### Search among crystals of space group P4/mmm that contain tungsten for a given shear modulus

Which of 8 crystals of space group P4/mmm that contain tungsten has a shear modulus of 84 GPa, within 2 GPa? Candidates are calculated one after another with MACE-MPA-0, run in MACE.

The candidates and their formation energy, taken from earlier calculations:

| candidate | formation energy (eV/atom) |
|---|---|
| TaWSi2 | 0.284 |
| TaWSi2Ge2 | -0.173 |
| Ta3Pt5W2 | -0.467 |
| TaWGe4 | -0.063 |
| Ta2CuW | 0.021 |
| VWGe4 | -0.041 |
| TiNi2W | -0.092 |
| NbWGe4 | -0.117 |

Earlier results for crystals of space group P4/mmm that contain tungsten show that those with a higher formation energy mostly have a lower shear modulus. This was used to guide the choice.

1. The search starts with TaWSi2Ge2, for which a shear modulus of 116 GPa is obtained.
2. Too high. Next comes Ta2CuW, whose formation energy is higher (0.021 eV/atom). Result: 78 GPa.
3. A linear estimate from the last two results places the target near a formation energy of -0.010 eV/atom. The closest remaining candidate, VWGe4 at -0.041 eV/atom, gives 105 GPa.

Result of the search: no match. The formation energy of the wanted crystal is bounded by the results so far and by the search rule to the range from -0.041 eV/atom to 0.021 eV/atom. The untried candidates include no crystal in this range. The closest value, 78 GPa, was obtained for Ta2CuW.